The volume per atom of Ti3VAl2C2 (P3m1) as a function of biaxial strain in the (0001) plane

For Ti3VAl2C2 (P3m1), we seek the biaxial strain in the (0001) plane giving a volume per atom of 13.258 Å³, with a tolerance of 0.030 Å³, from PBEsol calculations carried out in VASP. Calculations are available only at -1, 0, +1 and +2 %.

We begin at −1 %, which gives 12.898 Å³.

It is known that stretching a crystal usually gives it more volume. As the result was too low, the search moved to +1 % and obtained 13.266 Å³. The result meets the target of 13.258 Å³ within the tolerance, ending the search after two runs.